The question is which strain along [010] under uniaxial stress brings the transverse strain of Cs2Tl2Br3Cl3 (Fmm2) to −0.20 %, within 0.03 %. Calculations with MACE-MPA-0 in MACE answer it. The set of possible settings is limited to -1.6, -0.8, +0.8 and +1.6 %.

Starting at +1.6 % yields −0.28 %. So far the result is too low. Since a crystal that is stretched in one direction usually shrinks across it, the next setting is −0.8 %. It gave 0.15 %. A straight line through the last two runs reaches the target near +1.15 %. The nearest available setting is +0.8 %. It gives −0.14 %. Settings +0.8 % and +1.6 % are neighbours. Their results enclose −0.20 %. Neither is within the tolerance. The nearest result belongs to +0.8 %: −0.14 %. A linear estimate gives about +1.14 %.